Using LDA in VASP 6.6.1, we searched for the biaxial strain in the (001) plane at which the density of TaMnAlRu (F-43m) equalled 11.268 g/cm³ within 0.009 g/cm³. Calculations were limited to the settings -1.5, -1, -0.5 and 0 %.

The search started with a run at -1.5 %, which gave 11.389 g/cm³. Given a value that was too high, and given that stretching a crystal usually lowers its density, the search moved to -1 %. The calculation returned 11.332 g/cm³. Treating the last two results as lying on a straight line gave an estimate of about -0.44 %, so the next run was made at -0.5 %, yielding 11.274 g/cm³. The result was close enough to 11.268 g/cm³, within the tolerance, and the search stopped here.

All runs from this exercise are collected in the following table in the order in which they were made.

\begin{tabular}{lr}
\hline
strain (\%) & density (g/cm³) \\
\hline
-1.5 & 11.389 \\
-1 & 11.332 \\
-0.5 & 11.274 \\
\hline
\end{tabular}